TiWSi4 (Amm2): finding the biaxial strain in the (001) plane that gives the wanted mean nearest-neighbour distance

For TiWSi4 (Amm2), which biaxial strain in the (001) plane gives a mean nearest-neighbour distance of 2.52 Å? A result within 0.01 Å counts. We find out with PBE in CP2K 2026.2. Keep the available settings in mind. They are -3.6, -2.4, -1.2 and 0 %, and nothing in between.

First run: at -3.6 %, we get 2.50 Å.
With the value too low, we look to what we know: stretching a crystal usually moves its atoms apart. This points to -1.2 %, which gives 2.54 Å.
A straight line through the last two points meets the target at roughly -2.4 %. So we try -2.4 % next. The result is 2.52 Å.
This is close enough to the target of 2.52 Å, and we stop after three runs.